The aim is to find, among 14 crystals that contain fluorine, a crystal with a density of 4.147 g/cm³ within 0.300 g/cm³. Candidates are calculated one after another with PBEsol in VASP.

The known values of the mean atomic mass for all candidates are as follows.

```
candidate                  mean atomic mass (u)
LaF2 (P1)                                    59
BaMgSbF (P4/nmm)                             76
WF2 (CdI2 type)                              74
PbF2 (CdI2 type)                             82
BaMgAsF (P4/nmm)                             64
MgF2 (P4_2/mnm)                              21
CaMgF4 (R-3m)                                23
HF (rock salt)                               10
CCl2F2 (I4/mmm)                              24
Rb2MoF6 (Fm-3m)                              42
NaCaF3 (cubic perovskite)                    24
HgF2 (fluorite)                              80
BaMgPF (P4/nmm)                              53
LiF (Immm)                                   13
```

Earlier results for crystals that contain fluorine show that those with a higher mean atomic mass mostly have a higher density. This guides the choice of candidates. The search begins with NaCaF3. Its density is 2.375 g/cm³. The value falls short of the target, so the next choice is Rb2MoF6, whose mean atomic mass is higher at 42 u. Its result is 3.946 g/cm³. This crystal is the one that was looked for, and the search ends here.